Here the pressure serves as the setting to be tuned. The goal is a lattice parameter c of 4.9166 Å for Ti2HgN2 (P4mm), within 0.0200 Å, as calculated with AM05 in SIESTA. The search is restricted to 0, 5, 10 and 15 GPa, since runs are possible at these settings alone.

Starting at 0 GPa, the calculation returns 5.1886 Å. It is known that pressure usually shortens the lattice parameters. With the current value too high, this fixes the side on which the next setting lies. The run at 5 GPa gave 5.0397 Å. A straight line through the last two runs reaches the target at about 9.1 GPa. The nearest available setting is 10 GPa, which gives 4.9237 Å. The result meets the target of 4.9166 Å within the tolerance. No further run is needed, and the search ends after three runs.